I wanted the pressure at which WMo3Te5S3 (Pm) has a density of 7.535 g/cm³, to within 0.030 g/cm³. To find it, I ran rev-vdW-DF2 in VASP 6.6.1. Runs are possible at 0, 1, 2, 3 and 4 GPa and at no other settings.

I started at 0 GPa, which gives 7.262 g/cm³. The result so far is too low. Since pressure raises the density, I moved to 2 GPa, which gives 7.603 g/cm³. Between 0 GPa and 2 GPa lies the target, so 1 GPa is next: 7.451 g/cm³. Between 1 GPa and 2 GPa there is no further setting to try, and neither result is close enough to 7.535 g/cm³. The nearer of the two is 2 GPa, at 7.603 g/cm³. If the result changed linearly between them, the target would be reached near 1.6 GPa.